**A wanted elastic constant C12 among crystals of two elements: search notes**

Among 16 crystals of two elements, I want the one whose elastic constant C12 comes to 199 GPa within 7 GPa. The elastic constant C12 is calculated with PET-OMAD-S in UPET, candidate by candidate. For each candidate the volume per atom is already known from earlier calculations, as follows.

| candidate | volume per atom (Å³) |
|---|---|
| MgAg (R-3m) | 18.1 |
| HgAs2 (I4_122) | 25.4 |
| Nb3Sb (Pm-3n) | 18.0 |
| MgO (zinc blende) | 12.0 |
| CsO2 (I4/mmm) | 22.1 |
| Pd3Pt (Cu3Au type) | 14.6 |
| BaCl2 (fluorite) | 31.7 |
| Li3Ga2 (R-3m) | 14.7 |
| W3Si4 (I4/mmm) | 13.7 |
| ScNi2 (cubic Laves) | 13.2 |
| PbSe (rock salt) | 28.4 |
| TaAl3 (I4/mmm) | 15.6 |
| TiMo2 (I4/mmm) | 15.3 |
| Al7Si (P4/mmm) | 15.8 |
| Nb3C2 (P4/mbm) | 11.8 |
| NbP (I4_1md) | 15.6 |

In earlier results for crystals of two elements, volumes per atom and elastic constants C12 mostly move in opposite directions, a larger volume per atom with a lower elastic constant C12. That guides which candidate I try.

1. For HgAs2, the first candidate, the elastic constant C12 is 31 GPa.
2. The result is too low. Next is Nb3C2, with a volume per atom of 11.8 Å³, which is smaller. It gives 205 GPa.

This is the crystal I was looking for, and the search ends after two runs.